Effect of pressure on the minimum direct gap of BAs (zinc blende), with a target value in view

I search for the pressure that brings the minimum direct gap of BAs (zinc blende) to 3.284 eV ± 0.007 eV, calculating with PBEsol in Quantum ESPRESSO. I can run calculations only at the following settings: 0, 4, 8, 12 and 16 GPa.

At 0 GPa, the result is 3.262 eV.

My first run used the setting at one end of the range, and its result came out too low. That leaves only settings on one side, so I ran 4 GPa next, which gives 3.297 eV.

I found no setting that works. The target of 3.284 eV lies between the results for 0 GPa and 4 GPa, which are neighbours in the list, yet both miss the tolerance. Closest: 4 GPa, with 3.297 eV. Linear interpolation puts the target near 2.5 GPa.